I search for the strain along [100] under uniaxial stress at which the transverse strain of Hf2Ta3WC6 (C2) comes to -0.5 %, accepting a deviation of 0.1 %. Each run is a PBE calculation in GPAW 26.7.0. Only the following settings can be computed: -2, -1, +1 and +2 %.

A first run at +1 % yields -0.2 %. With the value too high, I use the fact that a crystal that is stretched in one direction usually shrinks across it and pick +2 % next. This gives -0.5 %. With -0.5 % at +2 %, the target of -0.5 % is reached, after two runs in total.